Runs with PBE in GPAW are used to locate the biaxial strain in the (100) plane at which the density of states near the Fermi level of Hf2Ge (I4/mcm) equals 0.45 states/eV per atom, within 0.01 states/eV per atom. All structures had been relaxed with r2SCAN prior to the calculations. The calculations can be done at -1.5, 0, +1.5 and +3 % and at no other settings.

Run 1, at 0 %, gives 0.38 states/eV per atom. Result too low, direction unknown from one point. Run at +1.5 % gives 0.41 states/eV per atom. From a linear estimate through the last two points, the target lies at about +3.5 %. The nearest setting available is +3 %, which gives 0.45 states/eV per atom. That meets the target 0.45 states/eV per atom within tolerance. Search stopped after three runs.